This search covers 9 crystals of space group P-3m1. The target is a lattice parameter c of 6.68 Å, within 0.04 Å, and each candidate gets its own LDA+U run in VASP 6.6.1.

We already have the mean atomic mass for each crystal, listed below.

| candidate | mean atomic mass (u) |
|---|---|
| LiTiSe2 | 53.2 |
| Gd2O3 | 72.5 |
| LiTiO2 | 21.7 |
| Sc2O3 | 27.6 |
| La2O3 | 65.2 |
| LiTiS2 | 29.7 |
| In2O3 | 55.5 |
| Y2O3 | 45.2 |
| LiTiTe2 | 77.5 |

In crystals of space group P-3m1, a larger lattice parameter c mostly goes with a higher mean atomic mass, according to earlier results. This guides the search.

The search begins with LiTiS2. The result is 6.09 Å. Since the result is too low, the next candidate has a higher mean atomic mass: In2O3, at 55.5 u, giving 5.95 Å. In2O3 goes the wrong way, against the rule of thumb. The mean atomic mass alone does not decide the result. Since the result is too low, the next candidate has a higher mean atomic mass: LiTiTe2, at 77.5 u, giving 6.69 Å. That is the crystal we were after. The search ends.